Selection of a crystal by effective hole mass from crystals of four elements

The aim was to find which of 17 crystals of four elements had an effective hole mass of 0.873 mₑ, within 0.070 mₑ. The effective hole mass was calculated for one candidate at a time with PBEsol in CP2K 2026.2. The crystal structures had been relaxed with r2SCAN before these calculations.

Each candidate's band gap, as obtained in earlier calculations, is given in the following table.

| candidate | band gap (eV) |
|---|---|
| ZrHf2TiO8 (Cmmm) | 2.5 |
| Al2In3As3P2 (R3m) | 0.6 |
| NaAgH2S2 (Pm) | 1.5 |
| ZrHf6SnO16 (Amm2) | 4.0 |
| Y2TaNbO8 (C2) | 3.7 |
| KLiNb2O6 (R3m) | 2.5 |
| LaZrNO2 (I2_12_12_1) | 2.1 |
| Rb2Au2I3Cl3 (P1) | 0.4 |
| Sr2Ca2As2O (Cmm2) | 1.1 |
| Ga5AsP3N (Imm2) | 0.4 |
| BaSn2PbO6 (Amm2) | 0.9 |
| Rb2YAgCl6 (Fm-3m) | 3.4 |
| Ca2ScNbO6 (P4/mmm) | 1.4 |
| InCuW2O8 (C2/c) | 0.7 |
| Li2MgC2O6 (R-3) | 4.4 |
| Sr2ScTaO6 (P4/mmm) | 1.4 |
| AlGa2In2P5 (Cm) | 1.2 |

The search drew on earlier results for crystals of four elements, in which a larger band gap mostly coincided with a larger effective hole mass. The first calculation, for Li2MgC2O6, returned 3.722 mₑ. Since the value exceeded the target, Rb2Au2I3Cl3 was chosen for its smaller band gap of 0.4 eV. Its result was 0.194 mₑ. From the last two points, a straight line gave about 1.2 eV for the band gap at the target. AlGa2In2P5, with 1.2 eV, was nearest among those left and gave 0.201 mₑ. Below target, so the search moved to a larger band gap: LaZrNO2 (2.1 eV) gave 1.162 mₑ. A linear estimate from the last two results placed the target near a band gap of 1.8 eV. The closest candidate left was NaAgH2S2, at 1.5 eV, which gave 0.825 mₑ. It matched 0.873 mₑ within the tolerance, which identified it as the crystal looked for. The search took five runs.